At which share of B replaced by In does BN (zinc blende) attain a mean nearest-neighbour distance of 1.812 Å, within 0.020 Å? The question was addressed by a series of LDA calculations in GPAW 26.7.0. Of all conceivable settings, runs are possible only at 0, 25, 50, 75 and 100 %.

The first run, at 0 %, gave 1.550 Å. The first run was made at the extreme end of the available settings, and its result was too low. Only settings on one side therefore remain, and 25 % was taken next. It gave 1.690 Å. A straight line through the last two runs reaches the target at about 47 %. The nearest available setting, 50 %, gave 1.759 Å. A linear estimate from the last two results places the target near 69 %. The closest available setting is 75 %, which gave 1.811 Å. This is within the tolerance of the target, and the search was ended after four runs.